Looking for the biaxial strain in the (001) plane that gives Mg3ZnO4 (Pm-3m) a density of 4.23 g/cm³ (within 0.01 g/cm³). Using PET-OMat-S in UPET 0.3.1. Settings are limited to -1, 0, +1 and +2 %. Other values cannot be run.

Started at 0 %. Result: 4.29 g/cm³. +2 % is next, because stretching a crystal usually lowers its density and the value so far is too high. It gives 4.18 g/cm³. A line through the last two points hits the target near +1.1 %. Closest option is +1 %. Got 4.24 g/cm³. The result is within the tolerance. The search is finished after three runs.